This example shows how to search for the biaxial strain in the (001) plane that brings the density of TiH (P4_2/mmc) to 3.997 g/cm³, within 0.010 g/cm³. Each run is a PBE calculation in VASP 6.6.1. Runs are possible at -1.5, 0, +1.5 and +3 %, and at no other settings in between or beyond these.

Our first calculation is at 0 %. The result is 4.061 g/cm³.

With the value currently too high, we can use the fact that stretching a crystal usually lowers its density. This points us to +1.5 %, which gives 3.995 g/cm³.

This lies within the tolerance, so the search is finished after two runs.